Target: a work function of 2.148 eV, with a tolerance of 0.100 eV, from a pool of 12 films that contain oxygen. We calculate candidates one by one with PBEsol in Quantum ESPRESSO.

Earlier calculations provide the mean nearest-neighbour distance for every candidate, listed in the following table.

| candidate | crystal structure | film | mean nearest-neighbour distance (Å) |
|---|---|---|---|
| NaRhO2(11-20) | R-3m | 6.2 Å | 2.0769 |
| LiCoO2(11-20) | R-3m | 8.4 Å | 1.8938 |
| NbO(110) | – | 10 Å, Nb at the surface | 2.0111 |
| KLaNb2O6(100) | I-42m | 11.3 Å | 2.0823 |
| VAlO3(0001) | R-3 | 9.1 Å | 1.8664 |
| MoO2(100) | rutile | 6.9 Å | 1.9181 |
| BaFe2S2O(100) | Pmmn | 7.7 Å | 2.0734 |
| Zr2CO(110) | P4/mmm | 6.9 Å | 2.2399 |
| Ba2Sr2P2O(100) | I4/mmm | 12.1 Å | 2.7508 |
| Ba2CuO3(001) | Immm | 19.5 Å | 2.1832 |
| TiCoO3(0001) | R-3 | 9.2 Å | 1.8789 |
| Sr2CuO3(001) | Immm | 6.3 Å | 2.1319 |

In earlier results for films that contain oxygen, the work function was mostly smaller where the mean nearest-neighbour distance was larger. This tells us which candidate to try next. For BaFe2S2O(100), the first candidate, the work function is 3.600 eV. Too high, which points to a larger mean nearest-neighbour distance. Ba2CuO3(001), at 2.1832 Å, gives 1.700 eV. Drawing a line through the last two points, the target sits near a mean nearest-neighbour distance of 2.1573 Å. Sr2CuO3(001) comes closest with 2.1319 Å and gives 2.115 eV. This is the crystal we were after, found after three runs.